**Finding a chosen minimum direct gap among crystals that contain aluminium**

Here the question is which of 14 crystals that contain aluminium gives a minimum direct gap of 2.6 eV. A deviation of 0.1 eV is allowed. The minimum direct gap is calculated candidate by candidate, using revPBE in GPAW. A separate method was used for the structures. They were relaxed with PBE first. No calculation is needed for the mean atomic mass. It is known for every candidate, as listed.

```
candidate            mean atomic mass (u)
LaAl2BiO6 (P-3m1)                    49.8
AlInP2 (R3m)                         50.9
NbAlCd2S6 (R3)                       53.7
AlGaIn2N4 (Cm)                       47.8
AlB2SbP2 (P3m1)                      38.7
Al2GaInN4 (P3m1)                     36.8
Sr2TaAlO6 (P4/mmm)                   47.9
AlGaInP3 (Cm)                        50.7
Al5GaP6 (Cm)                         32.5
Sc2Al2InN5 (C2/m)                    32.9
AlGaSe3 (C2/m)                       66.7
YScAl2Ga4N8 (I-4m2)                  36.2
AlCuO2 (R-3m)                        30.6
AlCuTe2 (I-42d)                      86.4
```

Earlier results for crystals that contain aluminium show a trend. Those with a higher mean atomic mass mostly have a smaller minimum direct gap. This guides the choice.

The first calculation is for Sc2Al2InN5. It gives a minimum direct gap of 1.7 eV. The value falls short. So the search moves to a lower mean atomic mass. Next is AlCuO2, with 30.6 u. It yields 2.6 eV. This crystal meets the target of 2.6 eV. The search is complete.